MgZnO2 (R-3m): strain along [1-100] under uniaxial stress required for a target transverse strain

The aim is the strain along [1-100] under uniaxial stress that brings the transverse strain of MgZnO2 (R-3m) to 0.265 %, within 0.050 %. Calculations with rigid-ion Morse in LAMMPS 22 Jul 2025 answer this. The accessible settings are limited to -2, -1, +1 and +2 %.

The first run, at +1 %, gives −0.240 %. The result is too low. It is known that a crystal that is stretched in one direction usually shrinks across it, which points to −2 %. The run at −2 % gives 0.520 %. From a straight line through the last two results, the target lies at about −1.0 %. We run at −1 %, the nearest setting available, and obtain 0.254 %. This is within tolerance of the target, and the search ends.